# The volume per atom of Zr2CN (R-3m) as a function of biaxial strain in the (0001) plane

For Zr2CN (R-3m), we seek the biaxial strain in the (0001) plane at which the volume per atom equals 12.389 Å³ within 0.020 Å³, using PBEsol calculations in VASP. For reference, the available settings are -1, -0.5, 0, +0.5 and +1 %, and no others.

We begin at 0 %, which gives 12.299 Å³.

The current value is too low. From physics, stretching a crystal usually gives it more volume, so the search steps to +0.5 %. This gives 12.383 Å³.

That is close enough to the target of 12.389 Å³, and the search stops here.